Search over 10 crystals of space group Cm for a maximum zone-centre phonon frequency without LO shift of 269 cm⁻¹, within 10 cm⁻¹. Method: PBEsol. Program: GPAW 26.7.0. One candidate per run. Known mean atomic mass for each candidate:

| candidate | mean atomic mass (u) |
|---|---|
| AlGaSe3 | 67 |
| Au2GeSe3 | 117 |
| Al2InBiP2 | 73 |
| RbGeI2Br | 98 |
| Al2In3SbAs4 | 82 |
| Ga5SbAs4 | 77 |
| Al2InSbP2 | 59 |
| Al2InAsP2 | 51 |
| ZnInAgTe3 | 112 |
| In6SbAs5 | 99 |

For crystals of space group Cm, earlier results indicate that the maximum zone-centre phonon frequency without LO shift is mostly lower where the mean atomic mass is higher. The search uses this to decide which candidate to try.

First candidate: ZnInAgTe3, with 188 cm⁻¹. Too low, so the search moves to a lower mean atomic mass. RbGeI2Br has 98 u and gives 161 cm⁻¹. For RbGeI2Br, the value moved the wrong way. The mean atomic mass is not the only factor. The search goes on. With the value too low, the next candidate is Ga5SbAs4, with a lower mean atomic mass (77 u). It yields 271 cm⁻¹. This crystal meets the target. Done.